Calculations with HSE06 in VASP were made, one candidate at a time, to find which of 12 films that contain tin had an ionisation energy of 4.506 eV within 0.020 eV. These calculations used structures relaxed previously with r2SCAN.

For each candidate the band gap was known from earlier calculations, as listed in the following table.

| candidate | crystal structure | film | band gap (eV) |
|---|---|---|---|
| Sn2Pb3Se4S(11-20) | R3m | 4.2 Å | 1.875 |
| Sn3Te2Se(11-20) | P-3m1 | 4.4 Å | 1.511 |
| ZnSnSb2(110) | I-42d | 6.7 Å | 0.276 |
| SnSiO4(110) | C222_1 | 15.4 Å | 4.409 |
| GeSn4Te4Se(11-20) | R3m | 8.7 Å | 1.061 |
| SnPb2Se3(11-20) | P-3m1 | 4.3 Å | 1.871 |
| Si5Sn(010) | Imm2 | 5.9 Å, H-capped | 1.774 |
| SnSe(001) | rock salt | 6.0 Å | 1.466 |
| SnPbTe2(110) | P4/mmm | 12.7 Å | 1.104 |
| SnTe(110) | rock salt | 9.1 Å | 0.971 |
| SrAlSnH(11-20) | P3m1 | 8.9 Å | 0.787 |
| SnPbTeS(100) | Pmmn | 8.7 Å | 0.978 |

The candidates were ordered using earlier results for films that contain tin: in those, a larger band gap mostly meant a higher ionisation energy. For Sn3Te2Se(11-20), the first candidate, the ionisation energy came out as 5.033 eV. Being too high, the result pointed to a smaller band gap. SnPbTe2(110) (1.104 eV) was calculated next and gave 4.499 eV. That result was within the tolerance, and the search among the crystals ended with this one.